## Step by step: matching a target Fermi velocity among crystals of space group I-4m2

Among 11 crystals of space group I-4m2, we look for one whose Fermi velocity comes to 12.34 ×10⁵ m/s, allowing 0.40 ×10⁵ m/s either way. We calculate the Fermi velocity with PBEsol in GPAW 26.7.0, one crystal at a time. For each candidate, the mean nearest-neighbour distance is already known from earlier calculations. The table that follows lists them.

```
candidate  mean nearest-neighbour distance (Å)
Ni2AuPd                                 2.6324
InSb                                    2.9992
NiPtSi                                  2.3785
CoNi2Cu                                 2.4536
GaSi                                    2.5928
MnFeNi2                                 2.4750
PtSi                                    2.4721
AlCuAg2                                 2.7269
AlCuAu2                                 2.6959
GaSb                                    2.8317
CoNiCuRu                                2.5173
```

Earlier calculations on crystals of space group I-4m2 show a trend that guides our choice: crystals of this kind with a larger mean nearest-neighbour distance mostly have a higher Fermi velocity.

We start with Ni2AuPd, whose Fermi velocity comes out as 2.24 ×10⁵ m/s. Too low. So the next pick has a larger mean nearest-neighbour distance. InSb, with 2.9992 Å, gives 12.08 ×10⁵ m/s. That is within the tolerance, which means we have found the crystal we wanted.